## Crystals that contain zirconium screened by band gap

Out of 12 crystals that contain zirconium, one with a band gap of 0.92 eV is sought, within 0.08 eV. Each candidate is calculated in turn with GFN1-xTB in tblite 0.8.0.

The candidates and their known mean atomic masses are as follows.

| candidate | structure | mean atomic mass (u) |
|---|---|---|
| Zr3HfS8 | P1 | 59.05 |
| Zr3HfS8 | C222 | 59.05 |
| ZrSi4C5 | I-4 | 26.36 |
| ZrW2S6 | P3m1 | 72.36 |
| Zr2HfWS8 | C2/m | 66.77 |
| ZrS2 | fluorite | 51.78 |
| Zr4CuAuSe8 | F-43m | 89.80 |
| ZrSi6C7 | I-4m2 | 24.56 |
| ZrSi4GeN8 | I-4 | 27.73 |
| Zr3HfSe7S | C2 | 86.42 |
| ZrS2 | Fd-3m | 51.78 |
| ZrSi4GeN8 | P1 | 27.73 |

Among crystals that contain zirconium, a higher mean atomic mass mostly goes with a smaller band gap, according to earlier results. The search uses this as a guide.

Zr4CuAuSe8 is calculated first. The result is 0.00 eV. Since the value is too low, Zr3HfS8 (P1) is chosen next for its lower mean atomic mass, 59.05 u. It gives 0.80 eV. That is too low, so the next candidate has a lower mean atomic mass: ZrS2 (fluorite), with 51.78 u. It gives 0.00 eV. The rule of thumb fails for ZrS2 (fluorite), whose result moved away from the target. The mean atomic mass is only part of the picture. The search goes on. Since the value is too low, ZrSi6C7 is chosen next for its lower mean atomic mass, 24.56 u. It gives 0.88 eV. The result meets the target value 0.92 eV. This crystal is the one sought, found after four runs.